Selecting from films with (100) faces that contain oxygen by electron affinity

To find an electron affinity of 6.42 eV, within 0.07 eV, among 8 films with (100) faces that contain oxygen, we calculate the electron affinity of single candidates in turn, with r2SCAN+rVV10 in VASP. The atomic positions and cell shapes come from an earlier relaxation with PBEsol. Earlier calculations have already provided the band gap for all candidates. They are collected in the following table.

\begin{tabular}{lrrr}
\hline
candidate & crystal structure & film & band gap (eV) \\
\hline
SnSiO4(100) & P-42\_1m & 8.9 Å & 2.52 \\
SiO2(100) & rutile & 10.5 Å & 5.46 \\
ZrO2(100) & P4\_2/nmc & 9.0 Å & 3.48 \\
Li2SnO3(100) & Cmc2\_1 & 15.1 Å & 2.75 \\
TiO2(100) & C2/m & 11.7 Å & 3.25 \\
SnO2(100) & rutile & 11.9 Å & 2.02 \\
Ga2O3(100) & C2/m & 17.9 Å & 2.87 \\
HfTiO4(100) & I-4m2 & 7.8 Å & 3.43 \\
\hline
\end{tabular}

For films with (100) faces that contain oxygen, earlier results suggest that band gap and electron affinity mostly move in opposite directions. A candidate with a larger band gap is therefore likely to have a smaller electron affinity, and we choose accordingly. First we calculate Ga2O3(100) and find 4.53 eV. The result is below the target. We therefore try SnO2(100), with a smaller band gap of 2.02 eV, and obtain 6.46 eV. This is our crystal: SnO2(100) gives 6.46 eV, which meets the target of 6.42 eV. The search took two runs.